Which thickness of a hydrogen-capped film with (001) faces brings the ionisation energy of Si (diamond) to 5.46 eV, within 0.03 eV? Calculations with r2SCAN in VASP 6.6.1 can answer this. The available settings are limited to 4.1, 5.4, 6.8 and 8.2 Å, so the answer has to be taken from among these.

At 4.1 Å, the calculation gives 5.86 eV. An extreme setting was used first, and the value it produced is too high. The remaining options are all on one side, so the next run is at 5.4 Å, with the result 5.55 eV.

Going further in the same direction, at 6.8 Å, the result was 5.47 eV. That is close enough to the target of 5.46 eV, and the search concludes after three runs.